At which share of Cu replaced by Ag does the Debye temperature of CuI (zinc blende) come to 137.6 K, within 4.0 K? Calculations with PET-OMAD-S in UPET 0.3.1 are used to answer this. Runs are possible at 0, 25, 50, 75 and 100 % only, so the answer has to be one of these settings.

At 25 %, the first run yields 151.1 K. This is too high, and one run does not show which way to go, so a second run is made at 75 %. It gives 118.2 K.

Linear estimation from the last two runs gives about 46 %. At 50 %, the closest setting available, the result is 135.3 K. That result lies close enough to 137.6 K, so no further run is needed.